The aim is to find, among 10 crystals of space group P-6m2, one with a band gap of 0.45 eV, within 0.04 eV. We calculate the band gap for one candidate at a time with HSE06 in PySCF 2.15.1. The structures used here come from an earlier relaxation with PBE+D3(BJ). The mean atomic mass is already known for every candidate and is listed below.

```
candidate  mean atomic mass (u)
WMoSe4                    99.28
MoSeS                     68.99
AlBSbN                    43.39
Ga2TeSe                   86.50
MoSnS4                    57.15
Al2TeSe                   65.13
AlBPN                     20.69
InSe                      96.90
WMoS4                     68.01
WTeSe                    130.14
```

In earlier results for crystals of space group P-6m2, the ones with a higher mean atomic mass have mostly had a larger band gap too. We use this to pick the next candidate. A first calculation for Ga2TeSe gives a band gap of 0.74 eV. The result is above the target, so the next candidate should have a lower mean atomic mass. WMoS4, with 68.01 u, comes out at 1.34 eV. The rule of thumb fails for WMoS4, whose result is further from the target. So the mean atomic mass alone isn't enough, and the search continues. Since that is too high, we pick AlBPN, whose mean atomic mass is lower at 20.69 u. Its result is 0.46 eV. This crystal is the one we were after, and the search ends.